Question: at which biaxial strain in the (001) plane does the net spin moment per atom of Mn3Co3Sn2 (P-4m2) reach 1.402 μB, within 0.005 μB? Answered by calculations with PBEsol in GPAW. The calculations can be done at -2.4, -1.6, -0.8 and 0 % and at no other settings.

The first calculation, at 0 %, yields 1.498 μB. The starting setting was the end of the available range, and its value was too high. The search can move in one direction only. Next: -0.8 %, giving 1.476 μB. Not yet far enough. Continuing in the same direction to -2.4 % gives 1.404 μB. That meets the target 1.402 μB within tolerance. Search stopped after three runs.